At what strain along [0001] under uniaxial stress does SrLi4 (P6_3/mmc) have a mean nearest-neighbour distance of 3.035 Å, within 0.003 Å? This is determined by calculation, using PBE in GPAW. Runs are limited to -2.4, -1.2, 0, +1.2 and +2.4 %, and no intermediate settings are available.

The first run, at +2.4 %, gives 3.080 Å. It is known that stretching a crystal usually moves its atoms apart. As the present value is too high, the next run uses 0 %, which returns 3.052 Å. The last two runs, joined by a straight line, point to about -1.5 %. The run at -1.2 %, the nearest available, gives 3.035 Å. That is close enough to the target, and the search stops at this point.